### Which of the crystals with the zinc-blende structure has the wanted density?

Which of 11 crystals with the zinc-blende structure has a density of 5.764 g/cm³, to within 0.080 g/cm³? We calculate the density for one candidate at a time, using PBEsol+D4 in the unnamed code. For each candidate we already know the mean atomic mass, as shown in the following table.

\begin{tabular}{lr}
\hline
candidate & mean atomic mass (u) \\
\hline
CuI & 95 \\
ZnSe & 72 \\
AgI & 117 \\
HgTe & 164 \\
BP & 21 \\
ZnS & 49 \\
GaN & 42 \\
InAs & 95 \\
CdTe & 120 \\
GaSb & 96 \\
BAs & 43 \\
\hline
\end{tabular}

Earlier results give a useful hint here. For crystals with the zinc-blende structure, a higher mean atomic mass mostly goes together with a higher density, so we can use the mean atomic mass of each candidate to guide the choice.

For BAs, our first candidate, the result is 5.352 g/cm³. Since the result is too low, we choose ZnS, whose mean atomic mass of 49 u is higher. The calculation gives 4.287 g/cm³. With ZnS the value moved the wrong way, which shows that the mean atomic mass is not the only thing that matters. We carry on. Since the result is too low, we choose GaSb, whose mean atomic mass of 96 u is higher. The calculation gives 5.711 g/cm³. The result meets the condition, so this is the crystal sought, found after three runs.